### Finding a crystal with a given longitudinal speed of sound among crystals that contain cobalt

Our task is to find a crystal. It should have a longitudinal speed of sound of 3.83 km/s, within 0.07 km/s. The candidates are 12 crystals that contain cobalt, and we calculate them one by one with MACE-MPA-0 in MACE.

The mean atomic mass does not need to be calculated. The table below gives it for every candidate.

| candidate | mean atomic mass (u) |
|---|---|
| Fe2Co3Pt2 (I4/mmm) | 96.95 |
| MnCoNi6 (Pmm2) | 58.25 |
| Ti2Co3Si4 (P-3m1) | 42.76 |
| CoNiCu (Cm) | 60.39 |
| ZnCo2Se4 (spinel) | 71.30 |
| CoPdSn4 (P4/mmm) | 106.70 |
| Fe3CoNiPd (Amm2) | 65.26 |
| Fe2Co6NiSi3 (I4/mmm) | 50.69 |
| Co2Ni4PdPt (Pmmm) | 81.77 |
| FeCoNi2 (P4/mmm) | 58.04 |
| AlCo2Ag (P4/mmm) | 63.18 |
| CoCu3 (Cu3Au type) | 62.39 |

Earlier work on crystals that contain cobalt gives us a hint. If the mean atomic mass is higher, the longitudinal speed of sound is mostly lower. We follow this hint when choosing.

Let us begin with CoCu3. Its longitudinal speed of sound is 4.95 km/s.

The target is lower than this. We move to a crystal with a higher mean atomic mass. That is Co2Ni4PdPt, at 81.77 u. The result is 5.48 km/s.

Here the rule of thumb fails. Co2Ni4PdPt moved us away from the target. The mean atomic mass does not explain everything. We continue. To bring the value down, we go to a crystal with a higher mean atomic mass: CoPdSn4, at 106.70 u. This gives 3.79 km/s.

Here we have found the crystal we were looking for. No more candidates need checking.